**Selecting from crystals of space group R-3m by mean nearest-neighbour distance**

Which of 11 crystals of space group R-3m has a mean nearest-neighbour distance within 0.0400 Å of 2.8599 Å? Candidates are calculated one by one with PBEsol in GPAW. For each candidate, the mean atomic mass is available in advance:

```
candidate   mean atomic mass (u)
MgZrH6                        15
SiSn                          73
CrIn2FeCu4                    74
CsLuS2                        93
Sc2O3                         28
ZnGeS2                        51
SnC                           65
Na2Li4InSb                    39
LuTlS2                       111
NaSbTe2                      100
TiCo                          53
```

Among crystals of space group R-3m, a higher mean atomic mass has mostly gone with a larger mean nearest-neighbour distance in earlier results. The choice of candidates follows this trend.

The first calculation, for CrIn2FeCu4, yields a mean nearest-neighbour distance of 2.6080 Å. The value falls short of the target, so the search moves to a higher mean atomic mass. CsLuS2, at 93 u, gives 2.8720 Å. This crystal is the one that was looked for, and the search ends here.